### Selecting one of the films with (11-20) faces by surface energy

The aim is to find which of 14 films with (11-20) faces has a surface energy of 0.438 J/m², to within 0.100 J/m². The surface energy is calculated for one candidate at a time with PBEsol in Quantum ESPRESSO 7.5.

The mean nearest-neighbour distance of each candidate is known from earlier calculations and is listed below.

| candidate | crystal structure | film | mean nearest-neighbour distance (Å) |
|---|---|---|---|
| ZnIn4P4S(11-20) | R3m | 8.2 Å | 2.45 |
| V2SiC(11-20) | R-3m | 8.6 Å | 2.11 |
| TaVN2(11-20) | P-6m2 | 4.3 Å | 1.99 |
| ZnHg4Se5(11-20) | R3m | 4.3 Å | 2.52 |
| Mg4InSb(11-20) | R-3m | 4.8 Å | 2.82 |
| HfMoN2(11-20) | P-6m2 | 6.0 Å | 2.06 |
| TiSiC2(11-20) | P6_3mc | 6.3 Å | 1.86 |
| Hf2AgN3(11-20) | R-3m | 8.2 Å | 2.06 |
| CdHgS2(11-20) | P3m1 | 8.3 Å | 2.48 |
| Si4C(11-20) | R3m | 3.5 Å | 2.04 |
| GaBN2(11-20) | R3m | 7.2 Å | 1.61 |
| GaInN2(11-20) | R3m | 10.1 Å | 1.96 |
| NbVC(11-20) | P3m1 | 6.0 Å | 2.00 |
| WO3(11-20) | P6/mmm | 12.3 Å | 1.82 |

Previous results show a tendency, within films with (11-20) faces, for a larger mean nearest-neighbour distance to go with a lower surface energy. This informs the order in which candidates are examined.

Hf2AgN3(11-20) is taken first, and its surface energy is 2.048 J/m². Since the result is above the target, ZnHg4Se5(11-20) is chosen next for its larger mean nearest-neighbour distance of 2.52 Å. Its result is 0.167 J/m². A straight line through the two most recent results gives an estimated mean nearest-neighbour distance of 2.45 Å for the target. ZnIn4P4S(11-20), whose mean nearest-neighbour distance of 2.45 Å is the nearest available, gives 0.613 J/m². The result lies above the target. The next choice, CdHgS2(11-20), has a larger mean nearest-neighbour distance of 2.48 Å and gives 0.289 J/m². The search ends without a match. Judging by the results so far and the rule used to guide the search, the sought crystal should have a mean nearest-neighbour distance between 2.45 Å and 2.48 Å, yet none of the untried candidates falls within that range. The closest result was that of CdHgS2(11-20), at 0.289 J/m².